Task: pick out, from 12 crystals with the zinc-blende structure, one with a cohesive energy of 5.301 eV/atom (within 0.100 eV/atom). The cohesive energy comes from AFQMC runs in the unnamed code with VASP 6.6.1, one crystal per run.

We start from known values. Earlier calculations give the volume per atom listed here for each candidate.

| candidate | volume per atom (Å³) |
|---|---|
| BeSe | 16.914 |
| GaSb | 28.109 |
| InP | 25.243 |
| SiC | 10.359 |
| BP | 11.634 |
| GaAs | 22.588 |
| PbTe | 47.143 |
| BeS | 14.335 |
| BeO | 6.943 |
| CdTe | 34.331 |
| BeTe | 22.296 |
| CdS | 24.943 |

For crystals with the zinc-blende structure, earlier results link volume per atom and cohesive energy. Where the volume per atom is larger, the cohesive energy is mostly lower. That steers the search.

First up is GaAs, with a result of 3.391 eV/atom. That is too low. So we pick a crystal with a smaller volume per atom: BeO, whose volume per atom is 6.943 Å³. It gives 6.168 eV/atom. A straight line through the last two results puts the target at a volume per atom of about 11.827 Å³. Of the candidates left, BP comes nearest, at 11.634 Å³, and it gave 5.263 eV/atom. That matches 5.301 eV/atom. The search ends after three runs.